Search among crystals that contain fluorine for a specified maximum zone-centre phonon frequency without LO shift

A crystal with a maximum zone-centre phonon frequency without LO shift of 1278.4 cm⁻¹, within 20.0 cm⁻¹, was searched for among 12 crystals that contain fluorine. To this end, the maximum zone-centre phonon frequency without LO shift was computed with SevenNet, using SevenNet-l3i5, for one candidate at a time.

Below, the mean nearest-neighbour distance known from earlier calculations is tabulated for each of the candidates.

<table>
<tr><th>candidate</th><th>structure</th><th>mean nearest-neighbour distance (Å)</th></tr>
<tr><td>CaClF</td><td>P4/nmm</td><td>2.5745</td></tr>
<tr><td>KPbF3</td><td>cubic perovskite</td><td>2.6217</td></tr>
<tr><td>HfTiN2F2</td><td>P-4m2</td><td>2.0367</td></tr>
<tr><td>NbTeF2</td><td>P4/mmm</td><td>2.2383</td></tr>
<tr><td>AgHF2</td><td>R-3m</td><td>1.4937</td></tr>
<tr><td>GaCuF4</td><td>R-3m</td><td>2.0672</td></tr>
<tr><td>ZnCu3F8</td><td>Cmmm</td><td>1.9885</td></tr>
<tr><td>KNa2TlF6</td><td>Fm-3m</td><td>2.4310</td></tr>
<tr><td>InBiF4</td><td>Cmmm</td><td>2.3319</td></tr>
<tr><td>CsRb2ScF6</td><td>I4/m</td><td>2.3006</td></tr>
<tr><td>CsSnF3</td><td>cubic perovskite</td><td>2.5917</td></tr>
<tr><td>Tl3BiF6</td><td>Fm-3m</td><td>2.5404</td></tr>
</table>

For crystals that contain fluorine, earlier results indicate that the maximum zone-centre phonon frequency without LO shift is mostly lower when the mean nearest-neighbour distance is larger. This relation was applied in selecting the candidates.

1. Initially, ZnCu3F8 was calculated, and its maximum zone-centre phonon frequency without LO shift was found to be 420.8 cm⁻¹.
2. As the value was too low, AgHF2 was taken next because of its smaller mean nearest-neighbour distance of 1.4937 Å. A value of 1269.8 cm⁻¹ was obtained.

Agreement within the tolerance was thereby obtained, and the search among the crystals was ended after two runs.